# Which value of the share of Ti replaced by Hf brings TiSi2 (Fddd) to the wanted volume per atom

My goal was a volume per atom of 16.283 Å³ for TiSi2 (Fddd), within 0.100 Å³, by adjusting the share of Ti replaced by Hf. I did the calculations in UPET at the PET-OMat-S level. Any run I do has to be at one of 0, 25, 50, 75 and 100 %, as no other settings are possible.

The first calculation was at 0 %. It came out at 14.141 Å³.

The value from my first run was too low, and that run had used the last setting available in that direction. That left one side only, so I tried 25 % and got 14.700 Å³.

Following a straight line through the last two results, I expected the target near 96 %. So I tried 100 %, the nearest setting, and got 16.270 Å³.

Close enough to the target, so I stopped here.